# Searching among crystals of space group P3m1 that contain cobalt for a crystal with a target maximum zone-centre phonon frequency without LO shift

Which of 9 crystals of space group P3m1 that contain cobalt has a maximum zone-centre phonon frequency without LO shift of 298.96 cm⁻¹, within 2.00 cm⁻¹? The maximum zone-centre phonon frequency without LO shift is calculated for one candidate at a time with PET-OMat-S in UPET. The mean nearest-neighbour distance of each candidate is known from earlier calculations and is listed in the table below.

| candidate | mean nearest-neighbour distance (Å) |
|---|---|
| CoAuSn2 | 2.6176 |
| Ta2NbCo8Mo | 2.4778 |
| MnCr2Co | 2.4701 |
| Co2NiRu | 2.4858 |
| Fe2Co7Pt | 2.4744 |
| Co2NiPt | 2.4906 |
| Co3Ni2Ru | 2.4750 |
| CoNiSn | 2.5266 |
| CoNiRu | 2.5164 |

In earlier results for crystals of space group P3m1 that contain cobalt, those with a larger mean nearest-neighbour distance mostly had a lower maximum zone-centre phonon frequency without LO shift. This trend is used to decide which candidate to try next.

Co2NiRu is calculated first, and its maximum zone-centre phonon frequency without LO shift is 277.73 cm⁻¹. Because the last result falls short of the target, MnCr2Co is taken next for its smaller mean nearest-neighbour distance of 2.4701 Å. Its result is 299.73 cm⁻¹. With this the search is complete. This crystal meets the target of 298.96 cm⁻¹ within the tolerance.